# Finding the share of Zn replaced by Mg that gives LiZnAs (half-Heusler) the longitudinal speed of sound I want

The question is at which share of Zn replaced by Mg the longitudinal speed of sound of LiZnAs (half-Heusler) reaches 5.20 km/s, within 0.02 km/s, and PET-OMAD-S calculations in UPET are used to find it. We can run the calculation at 0, 25, 50, 75 and 100 % and at no other setting.

At 100 %, the first result is 5.65 km/s.

The first run used the setting at the very end of the range, and its result was too high, so the search continued with the settings on the only side left, beginning with 75 %. It gave 5.20 km/s. The result is within the tolerance, which ends the search after two runs.